Goal: find the biaxial strain in the (100) plane at which the strain normal to the plane of GaInBiAs (Pmm2) equals 1.0 % to within 0.2 %. Method: PBE calculations in VASP 6.6.1. The available settings are -2.4, -1.2, +1.2 and +2.4 %. Values between them cannot be run.

The first setting tried is +1.2 %, which gives −1.1 %. At this point the result is too low. It is known that a crystal that is stretched in a plane usually gets thinner across it. Applying this, the next setting is −2.4 %, and the run gives 2.0 %.

A straight line through the last two runs reaches the target at about −1.2 %. The nearest available setting is −1.2 %, and it gives 1.0 %. This is within the tolerance, so the search ends.